Calculations with PBEsol in VASP 6.6.1 are used to find the pressure at which Sr2HfSnO6 (C2/m) has a lattice parameter b of 5.6909 Å, within 0.0070 Å. Only the settings 0, 4, 8 and 12 GPa are supported for runs.

The first run, at 0 GPa, gives 5.7375 Å. It is known that pressure usually shortens the lattice parameters. As the value so far is too high, 4 GPa is the appropriate next setting. It yields 5.6882 Å.

This is within the tolerance of the target, and the search ends after two runs. By interpolation, the setting for exactly 5.6909 Å is about 3.78 GPa.